Looking through crystals that contain aluminium for a set value of formation energy

Using PBEsol in VASP, we go through 10 crystals that contain aluminium one at a time, looking for a formation energy of -1.623 eV/atom within 0.050 eV/atom. Earlier calculations give us the volume per atom of every candidate, listed below.

| candidate | volume per atom (Å³) |
|---|---|
| Al2CoRu (I4/mmm) | 12.29 |
| Hf2Al3C4 (P6_3/mmc) | 11.60 |
| Al2S3 (R-3c) | 17.08 |
| ZnAl2GeO6 (I4/m) | 10.68 |
| YScAlInN4 (Pm) | 11.61 |
| Al4GaHgSe8 (F-43m) | 22.55 |
| HfAl2 (P6/mmm) | 17.28 |
| Al4SbAs2P (P3m1) | 23.76 |
| CaAlSbO (P6_3mc) | 21.25 |
| AlGa2InSbAs3 (Pm) | 25.47 |

The choice is guided by earlier results for crystals that contain aluminium, in which those with a larger volume per atom mostly have a higher formation energy.

First up is AlGa2InSbAs3, with a formation energy of -0.231 eV/atom.

That is too high, so next we take a crystal with a smaller volume per atom: ZnAl2GeO6, whose volume per atom is 10.68 Å³. It gives -1.639 eV/atom.

So this is the crystal we wanted, and the search ends here.